Which of 11 crystals of space group P4/mmm reaches a net spin moment per atom of 0.206 μB, within 0.040 μB? To answer this, the net spin moment per atom is computed with PBEsol in VASP for one candidate at a time. The geometries entering the workflow had already been relaxed using PBE, not the method of the property calculations. Earlier calculations already provide the density of states near the Fermi level for every candidate, and these values are collected in the following table.

```json
[
  {"candidate": "SrFeO2", "DOS within 0.2 eV of the Fermi level (states/eV per atom)": 0.49},
  {"candidate": "K2FeCuCl6", "DOS within 0.2 eV of the Fermi level (states/eV per atom)": 0.50},
  {"candidate": "K2FeCuBr6", "DOS within 0.2 eV of the Fermi level (states/eV per atom)": 0.59},
  {"candidate": "SrFe2SnO6", "DOS within 0.2 eV of the Fermi level (states/eV per atom)": 0.32},
  {"candidate": "La2TiFeO6", "DOS within 0.2 eV of the Fermi level (states/eV per atom)": 0.32},
  {"candidate": "Sr2ZrRuO6", "DOS within 0.2 eV of the Fermi level (states/eV per atom)": 0.27},
  {"candidate": "Mn2ZnAl", "DOS within 0.2 eV of the Fermi level (states/eV per atom)": 0.73},
  {"candidate": "MnFe3Co2", "DOS within 0.2 eV of the Fermi level (states/eV per atom)": 0.89},
  {"candidate": "Sr2NbFeO6", "DOS within 0.2 eV of the Fermi level (states/eV per atom)": 0.27},
  {"candidate": "MnAl2Cu", "DOS within 0.2 eV of the Fermi level (states/eV per atom)": 0.40},
  {"candidate": "K2FeCuF6", "DOS within 0.2 eV of the Fermi level (states/eV per atom)": 0.35}
]
```

Among crystals of space group P4/mmm, earlier results show that those with a higher density of states near the Fermi level mostly have a larger net spin moment per atom. This guides the choice of the next candidate.

1. The search starts with La2TiFeO6, and the calculation gives 0.302 μB.
2. Since the result lies above the target, a crystal with a lower density of states near the Fermi level is taken next: Sr2ZrRuO6, at 0.27 states/eV per atom, which gives 0.197 μB.

With this value the crystal meets the requirement, and no further candidates need to be calculated.